**Finding the pressure that gives Sb (R-3m) a target longitudinal speed of sound**

We want to find the pressure at which Sb (R-3m) has a longitudinal speed of sound of 3.547 km/s, give or take 0.010 km/s. The runs use PBEsol in VASP 6.6.1. The settings available for a run are 0, 0.5, 1 and 2 GPa, and nothing in between.

The first run, at 0 GPa, gives 3.493 km/s. With the first run at the end of the range already too low, every remaining candidate lies on one side. The workflow picks 0.5 GPa and obtains 3.554 km/s. Since the value is within the tolerance, the workflow stops at this point. Exactly 3.547 km/s would correspond to about 0.443 GPa, going by interpolation between the runs.